How the thickness of a film with (110) faces can be chosen to give FeRh (CsCl type) a set density of states near the Fermi level

We now ask at which thickness of a film with (110) faces the density of states near the Fermi level of FeRh (CsCl type) reaches 0.896 states/eV per atom, to within 0.007 states/eV per atom, and we answer this with calculations using PBE in GPAW. Here the choice is limited: a run can be performed at 4.3, 8.5, 12.8 and 17 Å, and at no other setting.

We begin at 17 Å, where the calculation yields 0.932 states/eV per atom. A value that is too high at an end of the range tells us which way to go, since settings exist on one side only. The next step is 8.5 Å, and this run gives 0.839 states/eV per atom. Because the target sits between the results at 8.5 Å and 17 Å, we next try 12.8 Å, between those settings, and find 0.896 states/eV per atom. That falls within the tolerance, so no further runs are needed, and the search is complete after three runs.